## Finding the biaxial strain in the (001) plane at which SrO2 (Cmcm) reaches a given mean nearest-neighbour distance

At which biaxial strain in the (001) plane does SrO2 (Cmcm) have a mean nearest-neighbour distance of 1.8424 Å, within 0.0020 Å? The calculations below, done with r2SCAN in the unnamed code, answer this. The available settings for runs are -1, 0, +1 and +2 %, and no others.

At 0 %, the first run gives 1.8314 Å. The value so far is too low. Since stretching a crystal usually moves its atoms apart, the next run was +1 %, which gave 1.8432 Å. The result is within the tolerance. The search is finished after two runs.